The volume per atom of In2Ni3Sb2 (Cm) as a function of biaxial strain in the (010) plane: locating the target

For In2Ni3Sb2 (Cm), we are looking for the biaxial strain in the (010) plane that gives a volume per atom of 18.29 Å³ within 0.05 Å³. Each run is a PET-OMat-S calculation in UPET. We can carry out the calculations at -1.5, 0, +1.5 and +3 %, and at no other settings.

The first run, at 0 %, gives 18.20 Å³.

Our current value is too low, and stretching a crystal usually gives it more volume. That tells us which side to search, so the next setting was +1.5 %, giving 18.45 Å³.

Between the neighbouring settings 0 % and +1.5 % lies the target of 18.29 Å³, and neither result lands within the tolerance. The nearest is 0 % at 18.20 Å³. For reference, a straight line through both results hits 18.29 Å³ at about +0.5 %.